Finding the biaxial strain in the (11-20) plane at which NaS (P6_3/mmc) reaches a given in-plane stress

Consider NaS (P6_3/mmc). Calculations with PET-MAD-S 1.6 in UPET are used to find the biaxial strain in the (11-20) plane at which its in-plane stress equals 0.79 GPa, to within 0.20 GPa. Runs are available only at -3, -1.5, +1.5 and +3 %, and no intermediate settings may be used.

Our first run is made at -1.5 %, and it gives -0.85 GPa. At this stage the value is too low. It is known that more stretching needs more tensile stress, and so the setting +1.5 % should bring the value closer to the target. The run gives 0.82 GPa. The result is within the tolerance of the target, so we stop here, having made two runs. An interpolation between the runs places the exact value of 0.79 GPa at about +1.45 %.